The question is which of 15 crystals that contain vanadium has a maximum zone-centre phonon frequency without LO shift of 627.4 cm⁻¹, within 20.0 cm⁻¹. The maximum zone-centre phonon frequency without LO shift is calculated with SevenNet-l3i5 in SevenNet 0.13.0, one candidate at a time.

The mean atomic mass of each candidate is already known and is listed in the following table.

| candidate | structure | mean atomic mass (u) |
|---|---|---|
| NbVW2 | P2/m | 127.88 |
| ZrHfNb2VN5 | Imm2 | 57.65 |
| V6AlP | Pm-3 | 45.45 |
| Ba2VInO6 | Fm-3m | 53.64 |
| Ti3VCN3 | P4mm | 31.07 |
| Hf2V2Si3Ge | Pm | 76.97 |
| VGa3 | Pm-3n | 65.03 |
| TaVWC3 | P3m1 | 75.29 |
| Li3VTe3S | R3m | 60.83 |
| NbV3 | P4/mmm | 61.43 |
| VCo2MoSi2 | P-4m2 | 53.49 |
| VFeCu2Sb2 | P4mm | 79.57 |
| TiVO4 | I-4m2 | 27.13 |
| Ti3VO8 | C2/m | 26.88 |
| HfVSiC | R3m | 67.38 |

The choice was guided by earlier results for crystals that contain vanadium, in which a higher mean atomic mass usually accompanied a lower maximum zone-centre phonon frequency without LO shift.

1. A calculation for Ba2VInO6, the first candidate, yields 725.1 cm⁻¹.
2. Since the value exceeds the target, the next candidate is HfVSiC, whose mean atomic mass is higher at 67.38 u. Its result is 621.5 cm⁻¹.

Its result meets the target of 627.4 cm⁻¹ within the tolerance, which identifies it as the crystal sought.